**Ti2GeC (P6_3/mmc): setting the density by changing the biaxial strain in the (0001) plane**

For Ti2GeC (P6_3/mmc), the biaxial strain in the (0001) plane is changed until the density is 5.48 g/cm³, within 0.01 g/cm³. All runs are done with r2SCAN in the unnamed code. Only the values 0, +1, +2 and +3 % can be sampled in the calculations.

At 0 %, the first run gives 5.63 g/cm³.

The value is too high at this point. We moved to +1 %, since stretching a crystal usually lowers its density. The new value is 5.55 g/cm³.

The last two runs, joined by a straight line, point to about +1.9 %. At +2 %, the nearest available setting, the result is 5.48 g/cm³.

The result is within the tolerance, so the search stops. In total we made three runs.